The task is to find which of 10 crystals of space group Pmmm that contain oxygen has a bulk modulus of 222.24 GPa, within 3.00 GPa. The bulk modulus is calculated for one candidate at a time with PBE in VASP.

The formation energy of each candidate is known from earlier calculations and is listed below.

```
candidate,formation energy (eV/atom)
Hf4SiGeSn2O16,-2.644
BaSrHfTiO6,-3.237
HfSiGeSnO8,-2.172
Si2GeSnO8,-1.954
ZrGeO4,-2.402
Hf2SiSnO8,-2.680
Zr3GeO8,-2.894
HfSi2GeO8,-2.408
BaSrZrTiO6,-3.206
BaSrTiSnO6,-2.660
```

Previous results for crystals of space group Pmmm that contain oxygen point to a common tendency, namely that a higher formation energy mostly accompanies a higher bulk modulus. This informs the choice.

1. The first calculation, for BaSrHfTiO6, yielded 162.30 GPa.
2. Too low. Following the rule of thumb, HfSiGeSnO8 was chosen next for its higher formation energy of -2.172 eV/atom, and it gave 201.74 GPa.
3. As the value is too low, the search moved to a higher formation energy, choosing Si2GeSnO8 (-1.954 eV/atom). The calculation gave 220.28 GPa.

This identifies the crystal in question, and no further candidates were examined.